The question is which biaxial strain in the (001) plane gives Cu3AuSn4 (C2/m) a mean nearest-neighbour distance of 2.613 Å, with a tolerance of 0.002 Å. r2SCAN calculations in the unnamed code settle it. The choice is limited to -0.8, 0, +0.8 and +1.6 %, since calculations are possible at these settings and at no others.

Starting at 0 %, the result is 2.604 Å. It is known that stretching a crystal usually moves its atoms apart. Because the current value is too low, the next run used +1.6 % and obtained 2.625 Å. A straight line through the last two runs reaches the target at about +0.69 %. The nearest available setting, +0.8 %, gives 2.614 Å. That result is within the tolerance, and the search stops after three runs.

All runs are collected in the following table in the order they were carried out.

| strain (%) | mean nearest-neighbour distance (Å) |
|---|---|
| 0 | 2.604 |
| 1.6 | 2.625 |
| 0.8 | 2.614 |